Control of mean nearest-neighbour distance in SrAl4 (I4/mmm) by biaxial strain in the (100) plane

For SrAl4 (I4/mmm), the biaxial strain in the (100) plane is sought at which the mean nearest-neighbour distance equals 2.7676 Å to within 0.0020 Å. Each run uses LDA in SIESTA 5.4.2. Calculations are available only at -0.8, 0, +0.8 and +1.6 %.

The first run, at −0.8 %, gives 2.7371 Å. Given that stretching a crystal usually moves its atoms apart and that the present value is too low, the next run uses 0 %. Its result is 2.7495 Å. From a linear estimate through the last two points, the target lies at about +1.17 %. The run at the nearest available setting, +0.8 %, gives 2.7583 Å. A linear estimate from the last two runs places the target near +1.65 %. The closest setting that can be run is +1.6 %, and it gives 2.7682 Å. This run is within the tolerance, and the search concludes after four runs.